**Tuning the volume per atom of Si2SnC (R3m) by share of Sn replaced by Ge**

Target: volume per atom of Si2SnC (R3m) equal to 18.0 Å³, within 0.1 Å³. The share of Sn replaced by Ge needed is found from r2SCAN calculations in the unnamed code. No settings other than 0, 33.3, 66.7 and 100 % can be run.

The first run is made at 66.7 %. Result: 16.5 Å³. Too low, but one run does not show which way to go. At 100 %, 15.9 Å³ is obtained.

The last step went the wrong way, so 0 %, on the other side, is tried next. It gives 18.0 Å³. This meets the target of 18.0 Å³ within the tolerance. No further runs were made.